## Finding the biaxial strain in the (0001) plane at which Na3Sb (P6_3/mmc) reaches a set density

For Na3Sb (P6_3/mmc), the density depends on the biaxial strain in the (0001) plane. Runs with PBE+D3(BJ) in the unnamed code find the biaxial strain in the (0001) plane that gives 2.897 g/cm³, within 0.008 g/cm³. The choice of setting is limited to -1.5, -0.75, 0, +0.75 and +1.5 %.

Start at −1.5 %. The run gives 2.921 g/cm³. The value so far is too high. Since stretching a crystal usually lowers its density, the next setting is −0.75 %. It gives 2.881 g/cm³. Between −1.5 % and −0.75 % there is no further setting. The target 2.897 g/cm³ lies between their results. Neither is within the tolerance. We report −0.75 % as the closest, with 2.881 g/cm³. A straight line through the two results gives about −1.05 %.